We screen 13 crystals with the rock-salt structure for a mean nearest-neighbour distance of 2.3977 Å, with a tolerance of 0.0400 Å. Each calculation uses PBE+SOC in SIESTA 5.4.2 and treats a single candidate.

For guidance, the known mean atomic mass of each candidate appears below.

| candidate | mean atomic mass (u) |
|---|---|
| AgCl | 72 |
| RbF | 52 |
| ScS | 39 |
| NaF | 21 |
| HgTe | 164 |
| SnTe | 123 |
| BaSe | 108 |
| HfN | 96 |
| NaBr | 51 |
| NaH | 12 |
| KI | 83 |
| ScN | 29 |
| NaCl | 29 |

Among crystals with the rock-salt structure, those with a higher mean atomic mass mostly have a larger mean nearest-neighbour distance, according to earlier results. The search uses this trend.

The first candidate is ScS. Its mean nearest-neighbour distance comes out as 2.6116 Å. Since the value is above the target, we try NaH, with a lower mean atomic mass of 12 u. This gives 2.4199 Å. NaH meets the target with 2.4199 Å. The search took two runs.